From 10 crystals of space group R3m, a crystal is to be identified whose minimum optical phonon frequency is 59 cm⁻¹, within 10 cm⁻¹. The minimum optical phonon frequency is obtained one candidate at a time from LDA calculations in CP2K. The values of volume per atom from earlier calculations are collected in the following table.

```
candidate  volume per atom (Å³)
AlInAsP                    23.6
SiPbAsP                    26.6
GePbAsP                    27.7
Al4AsP3                    20.6
ZnCdSe2                    24.6
BN                          8.7
MoS2                       16.8
InBAsP                     18.8
BiPTe2S                    26.0
GaBAsP                     16.4
```

Among crystals of space group R3m, the minimum optical phonon frequency has in earlier results mostly fallen as the volume per atom rises, and the search is guided accordingly. The first candidate is InBAsP, whose minimum optical phonon frequency comes out as 70 cm⁻¹. The value is too high. Taking AlInAsP next, whose volume per atom is 23.6 Å³ and thus larger, gives 68 cm⁻¹. This crystal is therefore the one sought, and the search ends.